## Finding the biaxial strain in the (0001) plane that gives Ni3N (P6_322) a chosen density

We look for the biaxial strain in the (0001) plane that gives Ni3N (P6_322) a density of 8.150 g/cm³, within 0.010 g/cm³, using PET-OMat-S calculations in UPET. The available runs cover -2, -1, 0, +1 and +2 % and nothing in between.

Starting from -1 %, the calculation gives 8.081 g/cm³. The value so far is too low. Since stretching a crystal usually lowers its density, the next setting to try is -2 %, which gives 8.145 g/cm³. This result falls inside the tolerance, and the search stops here.